Here the aim is to find, among 12 crystals that contain titanium, one with a formation energy of -2.35 eV/atom, within 0.10 eV/atom. The calculations use SevenNet-l3i5 in SevenNet 0.13.0 and cover one candidate at a time. Below, the mean nearest-neighbour distance of each candidate is given. All values stem from earlier calculations.

| candidate | structure | mean nearest-neighbour distance (Å) |
|---|---|---|
| HfTi2Pb3O9 | P4mm | 2.0392 |
| Li2TiTa | Pmm2 | 2.7509 |
| TiNbSn2O6 | P4/mmm | 2.1494 |
| TiFeNi3Pd3 | P-4m2 | 2.6034 |
| SrEuTi2O6 | Fm-3m | 2.1330 |
| TiSn2N2O | I4/mmm | 2.1676 |
| Zr2TiSiO8 | Cmmm | 1.9049 |
| TiNb3S8 | C2/m | 2.4343 |
| TiAl2GaO6 | R3 | 1.9178 |
| TiNiSi4 | R-3m | 2.4034 |
| Ti3Sb | Pm-3n | 2.6865 |
| TiWGe | I4mm | 2.6677 |

The choice is guided by earlier results. For crystals that contain titanium, those with a larger mean nearest-neighbour distance mostly show a higher formation energy.

The search starts with TiNbSn2O6. It gives -2.04 eV/atom.

Since this is too high, HfTi2Pb3O9 is chosen next. Its mean nearest-neighbour distance, 2.0392 Å, is smaller. It gives -2.39 eV/atom.

This crystal is the one sought. The search took two runs.